The question was which of 8 films with (110) faces that contain antimony had a surface energy of 0.526 J/m², within 0.030 J/m². The surface energy was calculated for one candidate at a time with LDA in VASP. The table below lists the mean nearest-neighbour distance of the candidates, as obtained in earlier calculations.

```
candidate      crystal structure    film  mean nearest-neighbour distance (Å)
GaSb(110)            zinc blende  12.8 Å                                2.614
ZnSnSb2(110)               I-42d   6.6 Å                                2.647
RhSb3(110)                  Im-3   9.8 Å                                2.545
IrSbS(110)                Pmn2_1  12.1 Å                                2.397
CoOsSb4(110)                P2/m  11.3 Å                                2.482
InSb(110)            zinc blende   9.1 Å                                2.788
MnNi2Sb(110)             Heusler   4.2 Å                                2.443
Sb4Te5Se(110)               C2/m  14.2 Å                                2.852
```

For films with (110) faces that contain antimony, a larger mean nearest-neighbour distance had mostly coincided with a lower surface energy in earlier results, so candidates were selected with this in mind.

Starting with IrSbS(110), the surface energy was found to be 1.209 J/m². Since the result was too high, the next candidate was chosen with a larger mean nearest-neighbour distance. This was ZnSnSb2(110) (2.647 Å), which gave 0.634 J/m². This was too high, so a crystal with a larger mean nearest-neighbour distance was tried next: InSb(110), with a mean nearest-neighbour distance of 2.788 Å. It gave 0.516 J/m². This was the crystal that had been sought, and the search ended there.